**Finding the biaxial strain in the (001) plane that gives InPt5P (P4/mmm) a chosen mean nearest-neighbour distance**

The question here is at which biaxial strain in the (001) plane the mean nearest-neighbour distance of InPt5P (P4/mmm) reaches 2.559 Å, within 0.002 Å. We answer it with PBEsol calculations in GPAW. The settings we can run are -1.5, -0.75, 0, +0.75 and +1.5 %, and those are the only ones available to us.

At 0 %, our first calculation comes out at 2.535 Å.
The value so far is too low. We know that stretching a crystal usually moves its atoms apart, so the next setting should be on the side this points to. That is +1.5 %, and it gives 2.560 Å.
That is within the tolerance of the target, so the search ends here.
An interpolation between the runs suggests that exactly 2.559 Å is reached at about +1.440 %.